**Electron affinity of CdS (wurtzite) as a function of thickness of a film with (10-10) faces**

For CdS (wurtzite), the electron affinity is to be brought to 4.30 eV within 0.04 eV by choosing the thickness of a film with (10-10) faces. Runs use HSE06@PBE in GPAW 26.7.0. Before these calculations, each structure was relaxed using PBE. Runs are possible only at 3.6, 7.3, 10.9 and 14.6 Å.

The first run, at 3.6 Å, gives 3.59 eV.

Since the first run sat at the edge of the available settings and its value was too low, the remaining settings all lie on one side. Of these, 7.3 Å is tried next and gives 4.16 eV.

That moved towards the target without reaching it, so the next run goes further, to 10.9 Å. It gives 4.32 eV.

This lies close enough to the target of 4.30 eV, and the search stops after three runs.